### Looking through sheets that contain germanium for the right band gap

Among 13 sheets that contain germanium, we are looking for a band gap of 1.358 eV, within 0.050 eV, calculating one candidate after another with PBE+D3(BJ) in VASP 6.6.1.

Earlier calculations already give the mean nearest-neighbour distance of each candidate, listed below.

```json
[
  {"candidate": "GaTlGe2Te2", "form": "single layer", "mean nearest-neighbour distance (Å)": 2.6127},
  {"candidate": "Cr2SiGeTe6", "form": "2 layers", "mean nearest-neighbour distance (Å)": 2.5558},
  {"candidate": "Ge2CO2", "form": "5 layers", "mean nearest-neighbour distance (Å)": 1.8463},
  {"candidate": "GeSnBi4Se8", "form": "single layer", "mean nearest-neighbour distance (Å)": 2.8283},
  {"candidate": "GeSn3Se4S4", "form": "2 layers", "mean nearest-neighbour distance (Å)": 2.5638},
  {"candidate": "GeSn3Se7S", "form": "2 layers", "mean nearest-neighbour distance (Å)": 2.6303},
  {"candidate": "GeSeS", "form": "turned 180°, S over Se", "mean nearest-neighbour distance (Å)": 2.4775},
  {"candidate": "CdGe2SnTe2", "form": "single layer", "mean nearest-neighbour distance (Å)": 2.7006},
  {"candidate": "GeSn2Se4S2", "form": "single layer", "mean nearest-neighbour distance (Å)": 2.5821},
  {"candidate": "LaLuGeI2", "form": "single layer", "mean nearest-neighbour distance (Å)": 3.0273},
  {"candidate": "Al2GePbI2", "form": "parallel, I over Pb", "mean nearest-neighbour distance (Å)": 2.8278},
  {"candidate": "GaGeTe", "form": "2 layers", "mean nearest-neighbour distance (Å)": 2.5209},
  {"candidate": "GeS2", "form": "3 layers", "mean nearest-neighbour distance (Å)": 2.2474}
]
```

Previous calculations on sheets that contain germanium show a pattern: where the mean nearest-neighbour distance is larger, the band gap is mostly smaller. This steers our choice.

We began with GeSn3Se7S, whose band gap comes out at 0.346 eV. Too low. Going to a smaller mean nearest-neighbour distance, we tried GeS2 (2.2474 Å) and got 1.226 eV. To bring the value up to the target, we chose a crystal with a smaller mean nearest-neighbour distance, namely Ge2CO2 at 1.8463 Å. The result is 1.480 eV. After three runs, we have not found the crystal we were looking for. The results and the search rule point to a mean nearest-neighbour distance between 1.8463 Å and 2.2474 Å, aiming at 1.358 eV, yet no candidate left to try has a value there. Of everything computed, Ge2CO2 came closest with 1.480 eV.